**Search over biaxial strain in the (111) plane for a chosen mean nearest-neighbour distance of Sr3SbN (Pm-3m)**

For Sr3SbN (Pm-3m), the biaxial strain in the (111) plane is sought at which the mean nearest-neighbour distance comes to 2.7528 Å (within 0.0010 Å). Calculations with PET-OMAD-S+D3(BJ) in UPET 0.3.1 were used for this. Apart from 0, +0.8, +1.6 and +2.4 %, no settings are accessible to the runs.

The initial run was done at 0 % and yields 2.7352 Å.

The value so far is too low. Since stretching a crystal usually moves its atoms apart, the next run uses +0.8 %, which gives 2.7438 Å.

A linear estimate from the last two runs puts the target at about +1.64 %. The closest setting available, +1.6 %, was used and gives 2.7532 Å.

That lies within the tolerance, and no further runs were needed.